Suppose we need a crystal with an effective electron mass of 0.549 mₑ, within 0.020 mₑ, and we have 13 crystals that contain tellurium to choose from. The effective electron mass is calculated with r2SCAN in VASP, one candidate at a time. Before these calculations, the crystal structures had already been relaxed with a different method, r2SCAN+rVV10. The minimum direct gap of each candidate is already known from earlier calculations, and the table below lists it.

```
candidate          minimum direct gap (eV)
ScGeBiTe4 (R3m)                        0.9
GeSnBi4Te8 (C2/m)                      0.8
Ge2Bi2Te5 (P-3m1)                      0.8
GeBi3SbTe7 (P3m1)                      0.7
SnBiSbTe4 (C2/m)                       0.6
MoTeSe (P6_3mc)                        1.3
W2Te3S (Cm)                            1.1
Ge3PbTe4 (Pm)                          0.8
Pb3TeO6 (Cmcm)                         1.4
Y2Ge2Te5 (P-3m1)                       1.0
Mo4Te7Se (Cm)                          1.0
MoTe4Br (P-1)                          1.0
Sc2GeTe4 (I-4m2)                       0.5
```

A helpful pattern comes from earlier results for crystals that contain tellurium: when the minimum direct gap is larger, the effective electron mass is mostly larger too. We use this to decide where to look. We begin with Ge3PbTe4, whose effective electron mass comes out as 0.167 mₑ. That falls short of the target, so we move to a larger minimum direct gap and calculate MoTeSe (1.3 eV). The result is 0.560 mₑ. With this result we have found the crystal we were after, and no further calculations are needed. In total, the search for 0.549 mₑ took two runs.